At which biaxial strain in the (001) plane does the volume per atom of PdPt3SiGe3 (Pm) reach 15.921 Å³, within 0.010 Å³? We answer this with r2SCAN calculations in GPAW 26.7.0. The settings available for the runs are -1.5, -1, -0.5 and 0 %, and no others.

At 0 %, the first result is 16.060 Å³.

So far the result is too high. We know that stretching a crystal usually gives it more volume, so the next run uses -1 %. It gives 15.916 Å³.

That result is close enough to the target of 15.921 Å³, and we stop after two runs.